The task is to identify which of 12 crystals of space group Cm has an electronic permittivity of 5.166, within 0.100. The electronic permittivity is calculated with r2SCAN in the unnamed code, one candidate at a time.

The band gap of each candidate is known from earlier calculations and is listed below.

\begin{tabular}{lr}
\hline
candidate & band gap (eV) \\
\hline
Sc2SiGeO7 & 5.035 \\
CaMg2ZnCd2Se6 & 2.043 \\
YScO3 & 4.366 \\
NaYSeS & 2.466 \\
Zn2AlAgS3O & 1.589 \\
Mg2ZnHgTe3S & 1.455 \\
YAlGa4N6 & 2.598 \\
Sc2TiSnO7 & 4.694 \\
Y2ScInN4 & 1.364 \\
MgCd5S6 & 1.890 \\
YScAlGaN4 & 1.851 \\
NbGa2SbO8 & 3.266 \\
\hline
\end{tabular}

Since earlier results for crystals of space group Cm show a lower electronic permittivity mostly where the band gap is larger, the candidates are chosen with this in view. The first candidate is Y2ScInN4, with a calculated electronic permittivity of 8.249. The value is above the target. A larger band gap is therefore sought, and YScO3 (4.366 eV) is calculated next, giving 4.047. A straight line through the last two results puts the target at a band gap of about 3.567 eV. Of the remaining candidates, NbGa2SbO8 comes closest, at 3.266 eV, and gives 3.994. With NbGa2SbO8, the result moves in the opposite direction to that suggested by the rule of thumb. The band gap is clearly not all that counts, and the search continues with the remaining candidates. As the result falls short of the target, the next candidate should have a smaller band gap. CaMg2ZnCd2Se6, at 2.043 eV, is chosen and yields 5.095. This crystal therefore meets the target of 5.166, and the search concludes after four runs.